The task is to find, among 11 crystals of space group Cm, one with a Young's modulus of 40 GPa, to within 2 GPa. Each candidate is calculated separately with SevenNet-l3i5+D3(BJ) in SevenNet 0.13.0.

Earlier calculations give the volume per atom for every candidate, as listed below.

```
candidate	volume per atom (Å³)
Sc2AlGaSe6	22.7
HfIn2SiO7	13.7
AlInSe3	24.1
Zn3CdHg2S6	22.5
AlInO3	11.2
ZrHf3N4Cl4	17.0
BiSb5Te7Se2	30.7
Mg7ZnTeSeS6	23.5
GaIn5SbAs5	28.5
AlInS3	20.7
GaIn5Sb3As3	30.6
```

Within crystals of space group Cm, the Young's modulus has mostly been lower where the volume per atom is larger, according to earlier results. This rule, limited to crystals of space group Cm, steers the choice of candidates.

For AlInSe3, the first candidate, the calculated Young's modulus is 53 GPa.

The value is too high. A larger volume per atom should help, so GaIn5Sb3As3 (30.6 Å³) is next. Its result is 44 GPa.

That is too high, so the next candidate has a larger volume per atom: BiSb5Te7Se2, with 30.7 Å³. It gives 41 GPa.

This crystal meets the target of 40 GPa, and the search stops after three runs.